## On the share of Si replaced by Pb required for a given lattice parameter a of Si3Ge4Sn (I-42m)

I searched for the share of Si replaced by Pb that gives Si3Ge4Sn (I-42m) a lattice parameter a of 5.6898 Å, accepting a deviation of 0.0300 Å. All runs used PET-OMAD-S with UPET 0.3.1. No settings other than 0, 33.3, 66.7 and 100 % can be used for the runs.

At 66.7 %, the calculation gives 6.0666 Å. Because the result is too high and the trend is not yet known, I ran a second calculation at 0 %. The result was 5.6766 Å. This meets the target within the tolerance. The search is complete after two runs.